Setting the density of states near the Fermi level of TlPt5Si (P4/mmm) by biaxial strain in the (001) plane

Calculations with AM05 in SIESTA were run to find the biaxial strain in the (001) plane that brings the density of states near the Fermi level of TlPt5Si (P4/mmm) to 0.57 states/eV per atom, within 0.01 states/eV per atom. Before these calculations, all structures had been relaxed with PBEsol. For this search, the permitted settings are 0, +0.75, +1.5 and +2.25 % and no others.

A first run at 0 % results in 0.46 states/eV per atom. Because the opening run already used the outermost setting and came out too low, the search could move in one direction only. The next run used +0.75 %, with the result 0.49 states/eV per atom. The last two runs, joined by a straight line, point to about +2.75 %. Taking the nearest setting, +2.25 %, gives 0.57 states/eV per atom. This lies within the tolerance, and the search ends here.